The target is a minimum direct gap of 0.311 eV for GaInN2 (P-4m2), with an accepted deviation of 0.007 eV. The required strain along [001] under uniaxial stress is found from a series of PBEsol calculations in Quantum ESPRESSO. Calculations can be performed only at -2.4, -1.2, 0, +1.2 and +2.4 %.

Starting at 0 %, the first result is 0.293 eV. With the value too low and the direction unknown, the next run is placed at +1.2 %, where 0.258 eV is found. Moving in the opposite direction, a run at -1.2 % is made, giving 0.326 eV. The target of 0.311 eV is bracketed by the results for -1.2 % and 0 %, two adjacent settings, and no further setting can be tried. Since neither result is within the tolerance, the search is ended without a match. The closest result, 0.326 eV, belongs to -1.2 %. Interpolating linearly gives about -0.7 % for the target.